Which of these 11 crystals that contain oxygen has a longitudinal speed of sound of 3.8 km/s, within 0.1 km/s? We find out by running SevenNet-l3i5 in SevenNet 0.13.0 on one candidate at a time.

We start with what we have, the mean atomic mass of every candidate:

| candidate | mean atomic mass (u) |
|---|---|
| Ba3HfNb2O9 (P4/mmm) | 61.4 |
| Sr2TiPbO6 (Fm-3m) | 52.6 |
| Li2TaNbO6 (R3) | 38.4 |
| Zn2CdNiO4 (Cm) | 45.7 |
| AlInO3 (R3c) | 38.0 |
| La3YO (Pm-3m) | 104.3 |
| BaSnO3 (cubic perovskite) | 60.8 |
| SiGeAs2O (Cc) | 53.3 |
| CsLaBi2O7 (P4/mmm) | 72.9 |
| LaTiAsO6 (P312) | 39.7 |
| ZnIn2SiO6 (R-3) | 41.9 |

Among crystals that contain oxygen, a higher mean atomic mass mostly goes with a lower longitudinal speed of sound, judging by earlier results. That guides our choice here.

Our first calculation, for BaSnO3, gives a longitudinal speed of sound of 6.1 km/s. Since we're above the target, we try La3YO, with its higher mean atomic mass of 104.3 u. It gives 3.5 km/s. Too low. We move to a lower mean atomic mass and take CsLaBi2O7, whose mean atomic mass is 72.9 u. It gives 3.7 km/s. That is the one we want, so we stop the search after three runs.